## Screening of crystals that contain indium for a target band gap

Among 12 crystals that contain indium, a crystal with a band gap of 3.8 eV (tolerance 0.2 eV) is sought. Candidates are calculated one after the other with PBE0 using VASP. The calculations were performed on structures previously relaxed at the PBE level.

For each candidate, the mean atomic mass is available in advance, as shown below.

```
candidate      structure  mean atomic mass (u)
In2O3              P-3m1                 55.53
In6Sb3As2P          P31m                102.92
ScInN2            P4/mmm                 46.95
Y3Sc2Al6InN12       P31m                 33.39
Y3ScAl6In2N12       P31m                 36.30
In2SbP             P-4m2                 95.59
AlGaInP3            P3m1                 50.74
La2ScInO6         P2_1/c                 53.36
TaInO4              Cmcm                 59.96
GaInSb2            P-4m2                107.02
In3As2P            I-4m2                 87.55
Al3In2Sb4As         Imm2                 87.25
```

Earlier results for crystals that contain indium show that a higher mean atomic mass mostly goes with a smaller band gap. This is used to guide the choice of candidates.

The first candidate is In2O3, and its band gap comes out as 2.7 eV.

Too low a value calls for a lower mean atomic mass, and Y3Sc2Al6InN12, with 33.39 u, is calculated next, yielding 3.8 eV.

The target, 3.8 eV, is met by this crystal, which is therefore the one sought.